This workflow searches 13 crystals that contain antimony for one whose formation energy equals -0.243 eV/atom to within 0.050 eV/atom, calculating candidates one after another with mBEEF in VASP. For all candidates the mean atomic mass is known in advance, as the following table shows.

```
candidate,mean atomic mass (u)
ZnGeSbP (I2_12_12_1),72.69
Al2GaSbP2 (Imm2),51.23
MgSiSbAs (I2_12_12_1),62.27
CdSiSb2 (I-42d),96.00
ScPdSb (half-Heusler),91.05
MgZnSi2Sb2As2 (C2),67.40
CdSiSbAs (I2_12_12_1),84.29
ZnAlSbS (R3m),61.55
ZnGeSb2 (I-42d),95.38
NaLi2Sb (Heusler),39.66
GeSb2Te2Se2 (R-3m),104.18
Al2In4Sb5P (P3m1),96.08
InSbF6 (R-3),43.82
```

The choice is guided by earlier results for crystals that contain antimony, where the formation energy is mostly higher when the mean atomic mass is higher. The search starts with MgZnSi2Sb2As2, and the calculation gives -0.147 eV/atom. Since the result lies above the target, a crystal with a lower mean atomic mass is taken next: MgSiSbAs, at 62.27 u, which gives -0.225 eV/atom. With this value the crystal meets the requirement, and no further candidates need to be calculated.